## Finding a target volume per atom among crystals of three elements

I want to find which of 10 crystals of three elements has a volume per atom of 14.27 Å³, within 0.70 Å³. I calculate the volume per atom for one candidate at a time with PBEsol in VASP. Candidates with their mean atomic mass, known in advance:

| candidate | structure | mean atomic mass (u) |
|---|---|---|
| Si3SnSe8 | Pmmm | 70 |
| InCuSn | R-3m | 99 |
| Li6CoAs2 | P-62m | 28 |
| Cd4PtRh | I4/mmm | 125 |
| TiTa2N3 | Amm2 | 75 |
| CsAu3S2 | P-3m1 | 131 |
| PrSbTe | P4/nmm | 130 |
| SrMg2Pb | P4/mmm | 86 |
| Mn6NiPt | P4/mmm | 73 |
| RuSbO3 | P4mm | 54 |

For crystals of three elements, earlier results suggest that when the mean atomic mass is higher, the volume per atom is mostly larger as well. That guides my next pick. Starting with Si3SnSe8, I get a volume per atom of 22.63 Å³. Above target. Next candidate: Li6CoAs2, mean atomic mass 28 u, which is lower. It gives 14.34 Å³. This is within tolerance, so the search ends here after two runs.